# Search over pressure for a target lattice parameter a in GaB5P2N4 (Amm2)

The task is to find the pressure at which the lattice parameter a of GaB5P2N4 (Amm2) reaches 6.222 Å, within 0.030 Å, using PBE+D3(BJ) calculations in VASP. Runs are possible at 0, 1.5, 3 and 4.5 GPa only, so the answer has to be one of these settings.

At 0 GPa, the first run yields 6.556 Å. With the value too high, the choice of the next setting follows from the fact that pressure usually shortens the lattice parameters. It is 1.5 GPa, with a result of 6.317 Å. That step was in the right direction yet too small. Going further, to 4.5 GPa, gives 6.014 Å. Linear estimation from the last two runs gives about 2.4 GPa. At 3 GPa, the closest setting available, the result is 6.147 Å. Between 1.5 GPa and 3 GPa, two neighbouring settings, the result passes through 6.222 Å, but neither one lies within the tolerance. The nearest result is 6.147 Å for 3 GPa. A straight line between them would reach the target at roughly 2.3 GPa.